**Finding the pressure that gives Nb3Si (Pm-3n) the wanted volume per atom**

The task is to find out at which pressure the volume per atom of Nb3Si (Pm-3n) equals 15.57 Å³, within 0.03 Å³, using calculations with PBEsol in VASP. The available settings are 0, 2, 4, 6 and 8 GPa, and runs can only be done at these values.

At 0 GPa, the first calculation gives 16.17 Å³. Our result is too high, so we need to move the setting. We know that pressure lowers the volume per atom. That points us to 2 GPa, which gives 16.00 Å³. That was the right direction, but we are still short of the target. Going on to 4 GPa gives 15.85 Å³. With a straight line through the two latest results, we expect the target near 7.7 GPa. The nearest setting we have is 8 GPa, and there we get 15.56 Å³. Good, that lies within the tolerance of the target value. The search ends here.